A transverse speed of sound of 1.34 km/s, within 0.10 km/s, is sought among 13 crystals of space group Pm-3m. Candidates are calculated one after another with PET-OMAD-S in UPET. Each candidate's mean atomic mass is known beforehand, as listed below.

```
candidate  mean atomic mass (u)
Sc3PbB                     70.6
LuTi3N4                    46.8
Mg4TeS3                    40.1
Hf4CN3                     96.0
Sc3GaGe                    55.4
Na4Br3Cl                   45.9
Ca3TlN                     67.7
ZnCd3Te4                  114.1
Ta3AlC                    116.4
Bi                        209.0
Ca3ZnO4                    31.2
Pb4TeSe3                  149.2
Rb3NaBr4                   74.9
```

Among crystals of space group Pm-3m, a higher mean atomic mass mostly goes with a lower transverse speed of sound, according to earlier results. The search made use of this.

The first calculation, for Ca3TlN, gives 2.49 km/s. This exceeds the target. Ta3AlC is chosen next, since its mean atomic mass of 116.4 u is higher. The result is 2.13 km/s. The value is too high. The search moves to a higher mean atomic mass. Pb4TeSe3, with 149.2 u, gives 1.60 km/s. This lies above the target. A higher mean atomic mass is needed. Bi has 209.0 u and gives 1.41 km/s. This crystal is therefore the one sought.